This part of the data set asks at which strain along [001] under uniaxial stress the volume per atom of Zn2GaCuS4 (I-42m) reaches 18.690 Å³, within 0.007 Å³. The answer comes from calculations with PBEsol in the unnamed code. The settings covered by the runs are -1, 0, +1 and +2 %. No other settings can be checked with this data.

The first setting tried is 0 %, and the result is 18.730 Å³. The current value is too high, and stretching a crystal usually gives it more volume. The search therefore moves to -1 %, which gives 18.687 Å³. This meets the target of 18.690 Å³ within the tolerance. The search took two runs in total. An interpolation between the runs puts the setting for exactly 18.690 Å³ at about -0.93 %.